**Crystals that contain oxygen selected by their bulk modulus**

Using PW91 in GPAW, we calculate the bulk modulus of 9 crystals that contain oxygen one at a time until one reaches 159.8 GPa, within 3.0 GPa.

The mean nearest-neighbour distance of every candidate is already known from earlier calculations and is collected below.

```
candidate                  mean nearest-neighbour distance (Å)
ZnO (zinc blende)                                        1.995
HgO (zinc blende)                                        2.294
BaCaSn2O6 (Fm-3m)                                        2.226
CdO (zinc blende)                                        2.216
MgO (rock salt)                                          2.124
CaSnO3 (cubic perovskite)                                2.193
HgO (wurtzite)                                           2.273
BaSnO3 (cubic perovskite)                                2.257
MgZnO2 (P4/mmm)                                          2.140
```

The choice of candidates is guided by earlier results for crystals that contain oxygen, in which a larger mean nearest-neighbour distance usually came with a lower bulk modulus. For BaCaSn2O6, the first candidate, the calculated bulk modulus is 144.7 GPa. As the value is too low, the next candidate should have a smaller mean nearest-neighbour distance. For CaSnO3, with 2.193 Å, the calculation gives 151.7 GPa. A linear estimate from the last two results suggests a mean nearest-neighbour distance near 2.155 Å. The closest remaining candidate is MgZnO2, with 2.140 Å, which yields 161.9 GPa. Since this result falls within the tolerance, this is the crystal that was sought, found after three runs.